Our aim was to locate the biaxial strain in the (0001) plane at which CrCuAsI (R3m) has a Fermi velocity of 2.125 ×10⁵ m/s, allowing a deviation of 0.008 ×10⁵ m/s, and we did this through a series of PBE calculations in VASP. Our runs are restricted to 0, +1, +2 and +3 %, which means any answer must come from among these points.

The first run, at 0 %, gave 2.060 ×10⁵ m/s.

Since the first result was too low and had come from a setting at the edge of the range, every remaining candidate lay on a single side of it. The search moved to +2 %, and this run gave 2.178 ×10⁵ m/s.

Following a straight line through the previous two results, we expected to meet the target at about +1.1 %. The closest available setting, +1 %, gave 2.128 ×10⁵ m/s.

That is close enough to the target of 2.125 ×10⁵ m/s, and no further runs were needed.